# Share of Te replaced by S required for a target lattice parameter a in HgTe (zinc blende)

The task is to find the share of Te replaced by S at which the lattice parameter a of HgTe (zinc blende) reaches 6.056 Å, within 0.030 Å. This is determined by calculations with LDA in CP2K. Settings other than 0, 25, 50, 75 and 100 % cannot be run.

The first run, at 0 %, gives 6.476 Å.

Because the first run was made at an end setting and gave a value above the target, the search can continue on one side only. The next run uses 50 % and gives 6.154 Å.

A straight line through the last two runs reaches the target at about 65 %. The nearest available setting is 75 %, which gives 5.992 Å.

No setting satisfies the tolerance. The neighbouring settings 50 % and 75 % bracket the target of 6.056 Å, and of these 75 % comes closest, with 5.992 Å. Interpolating linearly between them places 6.056 Å at about 65 %.

The following table lists all runs in chronological order.

```
share replaced (%)  a (Å)
0                   6.476
50                  6.154
75                  5.992
```